The aim is to find, among 10 crystals that contain titanium, one with a Young's modulus of 298 GPa to within 10 GPa. Each candidate was calculated in turn with PET-OMat-S in UPET 0.3.1. Previous calculations provide the formation energy for every candidate, listed below.

```
candidate,formation energy (eV/atom)
Ti3WSi4 (Pmm2),-0.394
TiTa2Co8Mo (P3m1),-0.185
Ti2MoCN2 (I4mm),-1.019
TiAlGa2P4 (Pm),-0.422
TiCrN2 (P-6),-0.827
ZrTiN2 (P4/mmm),-1.731
Ti2GaRh (Pmmm),-0.592
HfTiC2 (P6_3mc),-0.397
Zr4TiN5 (C2/m),-1.779
Ti2TaNbSi8 (Pmm2),-0.459
```

The choice is guided by earlier results for crystals that contain titanium: in these, a higher formation energy usually comes with a lower Young's modulus.

1. First up is Ti2MoCN2: its Young's modulus comes out at 368 GPa.
2. Above the target, hence a higher formation energy: Ti2GaRh, with −0.592 eV/atom, gives 101 GPa.
3. A straight line through the last two results puts the target at a formation energy of about −0.907 eV/atom. Of those left, TiCrN2 comes nearest (−0.827 eV/atom), and it gives 302 GPa.

So this is the one, and the search is complete after three runs.